Target: a volume per atom of 23.06 Å³ for Al3InAs4 (P-43m), with a tolerance of 0.08 Å³. We vary the pressure and calculate each case with LDA in CP2K. The available runs are at 0, 1.5, 3 and 6 GPa only.

The first calculation is at 0 GPa, and it gives 23.50 Å³.

The value so far is too high. Since pressure lowers the volume per atom, the next setting to try is 1.5 GPa, and it gives 23.03 Å³.

The result matches 23.06 Å³ within the tolerance, which ends the search after two runs.

For exactly 23.06 Å³, interpolation gives a setting of about 1.40 GPa.